### Screening crystals that contain boron for a target minimum direct gap

We search 10 crystals that contain boron for one with a minimum direct gap of 2.9 eV to within 0.1 eV, computing each candidate in turn with LDA in CP2K. All structures had been relaxed with PBE+D3(BJ) prior to these calculations. The table lists each candidate with its known mean atomic mass.

```
candidate  structure  mean atomic mass (u)
AlB5As6         Amm2                  44.2
B2SbN3         P-6m2                  30.9
InB7N8          Amm2                  18.9
AlB7N8          Amm2                  13.4
Al3B5N8           Pm                  15.4
AlB5N6           R32                  13.8
AlB7N8          Imm2                  13.4
AlB7N8            Cm                  13.4
In2B4P3N3       Amm2                  34.0
ScBN2             R3                  20.9
```

Prior data on crystals that contain boron link a higher mean atomic mass with a smaller minimum direct gap in most cases. This relation directs the search. The search begins with In2B4P3N3. Its calculated minimum direct gap is 0.6 eV. The result falls short of the target. We turn to AlB5N6, whose mean atomic mass is lower at 13.8 u, and obtain 3.6 eV. The last two results, joined by a straight line, point to a mean atomic mass of roughly 18.5 u. InB7N8, with 18.9 u, is nearest among those left and returns 0.7 eV. From a straight line through the latest two points, the target corresponds to a mean atomic mass of about 15.0 u. We calculate Al3B5N8 (15.4 u), the closest match, and obtain 2.8 eV. No further candidates need to be examined, since this crystal meets the tolerance.